Finding a target volume per atom for AlAsO4 (I-4) by varying the strain along [100] under uniaxial stress

Our question is simple to state: what strain along [100] under uniaxial stress brings the volume per atom of AlAsO4 (I-4) to 16.471 Å³, to within 0.010 Å³? Calculations with PBEsol in VASP 6.6.1 will tell us. Runs are available at -1.5, -1, -0.5 and 0 % and at no other settings.

The first run, at 0 %, gives 16.541 Å³. It helps to recall that stretching a crystal usually gives it more volume. With the value too high, this points us toward -0.5 %, which gives 16.469 Å³. This is within the tolerance of the target, so the search ends here after two runs. Interpolated between the runs, the setting for exactly 16.471 Å³ is about -0.486 %.